# Matching a wanted ionisation energy within films with (010) faces

The target is an ionisation energy of 7.9 eV, within 0.1 eV. The candidates are 8 films with (010) faces. Each is calculated in turn with HSE06 in VASP 6.6.1. The structures used here come from a relaxation with r2SCAN. Earlier calculations give the band gap of each candidate. The table lists these values.

| candidate | crystal structure | film | band gap (eV) |
|---|---|---|---|
| CuAgS(010) | Cmcm | 10.1 Å | 1.3 |
| BaNiF4(010) | Cmc2_1 | 14.4 Å | 5.4 |
| Sc2AlIn3N6(010) | C2/m | 9.6 Å | 1.2 |
| RuAs4(010) | P2_1/c | 7.6 Å | 0.4 |
| AlBN2(010) | Pmc2_1 | 15.1 Å | 3.3 |
| Sc5GaN6(010) | C2/m | 9.4 Å | 2.1 |
| MgGeP2(010) | Pna2_1 | 8.2 Å | 2.2 |
| In5AsP3N(010) | Imm2 | 6.1 Å | 0.7 |

Among films with (010) faces, a larger band gap mostly goes with a higher ionisation energy. Earlier results show this. We use it to pick the next candidate.

The search begins with MgGeP2(010). It gives 6.0 eV. The value falls short of the target. We pick a larger band gap. AlBN2(010) has 3.3 eV and yields 6.0 eV. This is too low. So a crystal with a larger band gap comes next. That is BaNiF4(010), with a band gap of 5.4 eV. It gives 8.1 eV. The search ends without a match. The results so far and the search rule place the wanted crystal at a band gap between 3.3 eV and 5.4 eV. None of the untried candidates lies in that range. The closest result is that of BaNiF4(010), at 8.1 eV.